I am looking for the biaxial strain in its plane at which the electron affinity of Sb6Te8S (single layer) comes to 4.492 eV (within 0.020 eV), using HSE03 in VASP 6.6.1. I did not relax the structures in this step. They come from an earlier relaxation with PBEsol. For this question I am limited to the settings 0, +0.8, +1.6 and +2.4 %, and I cannot place runs between them.

My first calculation was at 0 %. The result is 4.250 eV.

First run: extreme setting, value too low. Remaining settings lie on one side. Run at +1.6 % gives 4.495 eV.

With that, the target of 4.492 eV is met within the tolerance, after two runs in total.